# Exercise: the lattice parameter a of TaC (rock salt) as a function of the share of Ta replaced by Mo

Suppose we need TaC (rock salt) with a lattice parameter a of 4.4673 Å, within 0.0050 Å. Which share of Ta replaced by Mo achieves this? Calculations with r2SCAN in GPAW 26.7.0 will tell. Calculations are available only at the following settings: 0, 25, 50, 75 and 100 %.

At 25 %, the first result is 4.4393 Å. So far the value is below the target. A second point at 50 % gives 4.4137 Å.

Reversing direction to 0 % gives 4.4642 Å. Since this result is within the tolerance of the target, no further run is needed.